This section identifies which of 12 crystals of three elements has a maximum zone-centre phonon frequency without LO shift of 681.5 cm⁻¹, within 20.0 cm⁻¹. We calculated candidates one by one with PET-MAD-S 1.6 in UPET. Earlier calculations provide the mean nearest-neighbour distance for all candidates. The table lists them.

```
candidate,structure,mean nearest-neighbour distance (Å)
MgSnBi2,R3m,2.8685
TaNbO4,Pmn2_1,1.9703
Y2PCl3,P4/mmm,2.6858
HfWO4,P2_1,2.0338
GaAl3As4,Amm2,2.4578
MgCdTe2,P-4m2,2.8058
TaRuN,P4/nmm,2.1223
CuBiTe2,R3m,2.7289
BeAgAs,P6_3/mmc,2.4592
HfTaSi2,P2_1/m,2.5153
NaGaF4,R-3m,2.0238
Sc3GaP4,Cm,2.4713
```

Earlier results for crystals of three elements show that those with a larger mean nearest-neighbour distance mostly have a lower maximum zone-centre phonon frequency without LO shift. We used this to guide the choice.

We began with MgCdTe2, which gives 255.0 cm⁻¹. The result falls short of the target. TaRuN, with its smaller mean nearest-neighbour distance of 2.1223 Å, gives 670.1 cm⁻¹. The result lies within the tolerance. This crystal is the one sought for a target of 681.5 cm⁻¹, found after two runs.